We searched 11 crystals of four elements for one with a maximum zone-centre phonon frequency without LO shift of 556 cm⁻¹, within 30 cm⁻¹, calculating the maximum zone-centre phonon frequency without LO shift of each candidate in turn with SevenNet-l3i5 in SevenNet.

The following table lists the mean atomic mass, already known for each candidate.

| candidate | structure | mean atomic mass (u) |
|---|---|---|
| Ga3WMo2O12 | C2/m | 43.16 |
| TaNb2Co7Mo3 | R3m | 82.09 |
| ZrHf2SnO8 | Pm | 57.91 |
| SiGePb2O8 | I-4 | 53.59 |
| CaHfRu2O6 | R32 | 51.67 |
| Ba2NbFeO6 | P4/mmm | 51.94 |
| InCu7Ag2Sn2 | P3m1 | 84.40 |
| HfTi3MoN5 | R3m | 48.81 |
| AlGaCoPd | P4mm | 65.51 |
| Cu7Ag2Sn2Sb | P3m1 | 84.98 |
| SrSc2TiO6 | R32 | 32.14 |

Among crystals of four elements, earlier results indicated that the maximum zone-centre phonon frequency without LO shift was mostly lower where the mean atomic mass was higher. The search was guided by this.

The first candidate was TaNb2Co7Mo3, whose maximum zone-centre phonon frequency without LO shift came out at 354 cm⁻¹.

Because the last result was too low, AlGaCoPd, with a lower mean atomic mass of 65.51 u, was calculated next and gave 304 cm⁻¹.

AlGaCoPd did not follow the rule of thumb, and its result ended further from the target. The mean atomic mass therefore did not fully decide the outcome, and we carried on. Because the last result was too low, HfTi3MoN5, with a lower mean atomic mass of 48.81 u, was calculated next and gave 576 cm⁻¹.

This crystal met the requirement, and no further candidates were checked.